We wish to know the biaxial strain in the (001) plane at which the volume per atom of WO2 (rutile) comes to 11.1 Å³, give or take 0.1 Å³. Calculations with LDA, carried out in VASP, will settle the question. The settings at which a run can be made are -3, -1.5, 0, +1.5 and +3 %, and none besides.

We begin at −1.5 % and obtain 10.6 Å³.

It is known that stretching a crystal usually gives it more volume. With the present result too low, that points us towards 0 %, and the calculation there gives 10.8 Å³.

Not far enough yet, although the direction is right. A run further on, at +1.5 %, returns 11.1 Å³.

That result is close enough to the target of 11.1 Å³, and the search ends after three runs.